Target minimum optical phonon frequency for SrAg2Si2 (I4/mmm): a search over biaxial strain in the (001) plane

This workflow looks for the biaxial strain in the (001) plane that brings the minimum optical phonon frequency of SrAg2Si2 (I4/mmm) to 84.9 cm⁻¹, allowing a deviation of 0.7 cm⁻¹, and answers the question with PET-MAD-S 1.6 calculations in UPET 0.3.1. Calculations are limited to a fixed set of settings, namely 0, +1, +2 and +3 %.

The first run, at +2 %, gives 80.1 cm⁻¹. Because the result is too low and one run cannot tell which way to go, 0 % is tried as a second setting, giving 89.3 cm⁻¹.

Following a straight line through the previous two runs, the target should lie near +1.0 %. The nearest setting that can be used is +1 %, and it yields 84.6 cm⁻¹. This result lies within the tolerance around the target of 84.9 cm⁻¹, so the search stops here after three runs.

Taken together, the runs described in this section are summarised below in the order in which they were made.

| strain (%) | min. optical phonon at Γ (cm⁻¹) |
|---|---|
| 2 | 80.1 |
| 0 | 89.3 |
| 1 | 84.6 |